The mean nearest-neighbour distance of Gd2AuSn4 (P-4m2) is to be brought to 2.9416 Å, within 0.0006 Å, by choosing the strain along [100] under uniaxial stress. Each run is a PBEsol calculation in VASP. Only -2.4, -1.2, 0, +1.2 and +2.4 % may be used as settings for the runs.

We start at 0 % and obtain 2.9466 Å. At present the value is too high. It is known that stretching a crystal usually moves its atoms apart, so the search moves to -1.2 %. This gives 2.9434 Å.

Linearly, the target would lie at about -1.9 %. The closest setting available is -2.4 %. It gives 2.9416 Å. The result agrees with the target of 2.9416 Å within the tolerance, so no further runs are needed.